Exercise: at which pressure does the density of TiC (rock salt) reach 5.057 g/cm³, within 0.010 g/cm³? We answer this with calculations using PET-OMAD-S in UPET. Calculations are available only at 0, 3, 6 and 12 GPa.

The first run is at 0 GPa. It gives 5.026 g/cm³. We have a value that is too low. It is known that pressure raises the density. This points to 6 GPa as the next setting. That run gives 5.128 g/cm³.

A straight line through the last two runs reaches the target at about 1.8 GPa. The nearest setting available is 3 GPa. It gives 5.078 g/cm³. Compare the neighbouring settings 0 GPa and 3 GPa. One result lies above 5.057 g/cm³ and one below. Neither is within the tolerance, so no setting fits. The nearer result belongs to 3 GPa: 5.078 g/cm³. A straight line between them meets the target at about 1.8 GPa.